Problem: from 17 crystals of space group Pmm2, find a crystal with a maximum zone-centre phonon frequency without LO shift of 385.0 cm⁻¹ (tolerance 20.0 cm⁻¹). The maximum zone-centre phonon frequency without LO shift is computed with MACE-MPA-0 in MACE for one candidate at a time. The mean atomic mass of each candidate is already known and listed below.

```
candidate,mean atomic mass (u)
Na2CdGeO4,36.9
Co2AgSn,86.1
LaScO3,46.4
InSbAsP,85.6
KScZr2O6,36.2
AlGaIn2P4,56.3
HfTa3Si4,104.2
Ti2TaCo8Ni,67.2
Zn3Ni3Sn2,76.2
B4SbAsP2,37.7
Nb2WMo,116.4
MgCdSnO3,50.6
Mg2CdPb,92.1
Ta8C3N5,97.1
BaCaNb2O6,45.9
In2NiCuAg4,97.9
Ru5Re3,133.0
```

For crystals of space group Pmm2, earlier results suggest that a higher mean atomic mass usually comes with a lower maximum zone-centre phonon frequency without LO shift, so the choice follows that trend. The search begins with Co2AgSn, and the result is 214.6 cm⁻¹. A candidate with a lower mean atomic mass should bring the value up. The next one is AlGaIn2P4, whose mean atomic mass is 56.3 u, and it gives 393.6 cm⁻¹. This matches the target of 385.0 cm⁻¹ within the tolerance. The crystal sought has been found.